### A target mean nearest-neighbour distance and where to find it among crystals that contain titanium

Here 11 crystals that contain titanium are checked one at a time for a mean nearest-neighbour distance of 2.5943 Å, to within 0.0300 Å, using PBE in GPAW. For guidance, here is the known mean atomic mass of each candidate.

```
candidate	mean atomic mass (u)
Ti3Co3Si2Ge (P-62m)	50
TiVC2 (Imma)	31
TiNb2C3 (Immm)	45
Ti3Co3Si2Ge (P-6)	50
TiNi6SiGe5 (P-6m2)	61
Ca2ZrTiO6 (Pmm2)	32
BaSrHfTiO6 (F-43m)	55
CaTi2O5 (Pmmn)	27
TiTa2 (P-3m1)	137
Ti4PtSi3 (Pm)	59
Ti3GeO8 (Cmmm)	29
```

We can use a trend seen before in crystals that contain titanium: a higher mean atomic mass mostly comes with a larger mean nearest-neighbour distance. It points to the next candidate. The first candidate is CaTi2O5. Its mean nearest-neighbour distance comes out at 1.8928 Å. Since the result is too low, we turn to TiNi6SiGe5, which has a higher mean atomic mass (61 u). It gives 2.4338 Å. The result is too low. We move to TiTa2, whose mean atomic mass is higher at 137 u, and get 2.8369 Å. The search stops here without a match. Going by the results so far and the rule behind the search, the crystal we want should have a mean atomic mass between 61 u and 137 u, but none of the untried candidates falls in that range. The closest result was for TiNi6SiGe5, at 2.4338 Å.